## Choosing the pressure that gives HfSiO4 (I4_1/amd) a target volume per atom

The task: find the pressure at which HfSiO4 (I4_1/amd) has a volume per atom of 10.6 Å³, give or take 0.1 Å³. Each trial is a PBE calculation run in GPAW. Keep in mind that results can be obtained for 0, 3, 6 and 12 GPa only, so those are the settings we can check.

The first run, at 6 GPa, gives 10.8 Å³.
The value so far is too high. Since pressure lowers the volume per atom, the next setting should be 12 GPa. It gives 10.6 Å³.
We are within the tolerance now, and the search stops.